## Worked example: searching crystals of four elements for a target effective electron mass

The task: among 15 crystals of four elements, find one with an effective electron mass of 0.751 mₑ, give or take 0.030 mₑ. Each candidate is calculated separately with r2SCAN, using VASP.

For each candidate, the minimum direct gap is known from earlier calculations and is shown in the table.

| candidate | structure | minimum direct gap (eV) |
|---|---|---|
| Rb2AgSbBr6 | Fm-3m | 2.2 |
| HfPbSO2 | P4/mmm | 1.8 |
| Ca2YNbO6 | Cc | 3.9 |
| Si2GePbO8 | C2 | 2.5 |
| Ca2SiSnP4 | I-4 | 2.2 |
| Y3Sc2BN6 | P3m1 | 1.3 |
| Sr2HfSnO6 | I4/m | 5.0 |
| AlGa2SbAs2 | I-4m2 | 0.7 |
| Sr2ZrGeO6 | Fm-3m | 4.8 |
| AlGaIn2N4 | Pm | 1.0 |
| HfSiSn2O8 | Pmmm | 2.4 |
| SrTi2SnO6 | Amm2 | 2.2 |
| Ba4Ti5PbO15 | P4/mmm | 2.3 |
| Mg3HgSe2S2 | Cm | 1.8 |
| Hf2SiSnO8 | I-4m2 | 4.2 |

To choose the next candidate, we use a trend from earlier results for crystals of four elements: where the minimum direct gap is larger, the effective electron mass is mostly larger too.

Our first calculation is for Rb2AgSbBr6, and it gives an effective electron mass of 0.278 mₑ. This is too low, so a crystal with a larger minimum direct gap is chosen next: Si2GePbO8, with a minimum direct gap of 2.5 eV. It gives 0.817 mₑ. Drawing a straight line through the last two points, we expect the target near a minimum direct gap of 2.5 eV. The closest candidate left is HfSiSn2O8, at 2.4 eV. Its result is 0.315 mₑ. The search ends without finding a suitable crystal. By our rule and the values computed so far, the minimum direct gap should lie between 2.4 eV and 2.5 eV, yet none of the remaining candidates falls there. The closest result was for Si2GePbO8, which gave 0.817 mₑ.